Screening crystals that contain silicon for a specified density

Problem: 16 crystals that contain silicon are candidates for a density of 5.61 g/cm³, within 0.20 g/cm³. We calculate them one by one with MACE-MPA-0 in MACE 0.3.16.

Each candidate's mean atomic mass is available from the start:

```
candidate	mean atomic mass (u)
WSiC2 (Pmn2_1)	59
Ti2WSi2Ge4 (C2)	70
Li2ZnSiSe2S2 (C2)	41
SiO2 (rutile)	20
SnSiO4 (P4_122)	35
YAlOs3Si (P6_3/mmc)	119
Si8Ge3C5 (I-4m2)	31
CoMoSi2 (P4/mmm)	53
Ti3VSi4Ge4 (Imm2)	50
La2Ag2Si3O10 (I4/mmm)	43
HfSiGe2O8 (P-1)	40
Sc2Ga2SiO8 (C2/m)	30
Si8Ge3Sn (P3m1)	47
Si3GeSn2 (Cm)	66
Mn4Fe7RhSi4 (P-43m)	52
CeNi4Si (Cmmm)	67
```

For crystals that contain silicon, earlier results show that those with a higher mean atomic mass mostly have a higher density, so the choice follows mean atomic mass. We start with Mn4Fe7RhSi4: 7.64 g/cm³. Since the value is too high, SnSiO4 follows, its mean atomic mass being lower at 35 u. It yields 2.59 g/cm³. Too low, so the next pick has a higher mean atomic mass: Si8Ge3Sn, 47 u, giving 3.48 g/cm³. To bring the value up, we choose a higher mean atomic mass. Ti3VSi4Ge4 has 50 u and gives 5.59 g/cm³. Its value matches 5.61 g/cm³ within the tolerance, so this is the crystal looked for.